The question considered here is which pressure gives PtRuS4 (Cmmm) a density of 6.790 g/cm³, to within 0.030 g/cm³. It is answered with PET-OMat-S calculations carried out in UPET. The set of settings at which calculations were possible is limited to 0, 3, 6 and 9 GPa.

The starting point is 0 GPa, for which the calculation returns 6.437 g/cm³. The search has so far produced a value that is too low. As pressure raises the density, the next run is made at 6 GPa, which returns 6.739 g/cm³.

The value approached the target without reaching it, so the setting is taken further, to 9 GPa, where the result is 6.874 g/cm³. No available setting meets the target. The target of 6.790 g/cm³ lies between the results for the neighbouring settings 6 GPa and 9 GPa, yet neither result falls within the tolerance. The closer of the two is 6 GPa, with 6.739 g/cm³. Linear interpolation between them reaches the target at approximately 7.1 GPa.

The runs described above are collected in the following table, in the order in which they were carried out.

| pressure (GPa) | density (g/cm³) |
|---|---|
| 0 | 6.437 |
| 6 | 6.739 |
| 9 | 6.874 |